**Strain along [010] under uniaxial stress as a handle on the transverse strain of Sc4In3N7 (C2/m)**

Which strain along [010] under uniaxial stress gives Sc4In3N7 (C2/m) a transverse strain of 0.6 %, within 0.1 %? Calculations with SevenNet-l3i5 in SevenNet will tell us. Here the choice is fixed in advance: a run is possible at -2, -1, +1 and +2 % and at no other setting.

At +1 %, the first calculation comes out at −0.3 %.

With the value too low, and given that a crystal that is stretched in one direction usually shrinks across it, the next setting to try is −2 %. It gives 0.6 %.

Here the result is inside the tolerance, and the search is done after two runs.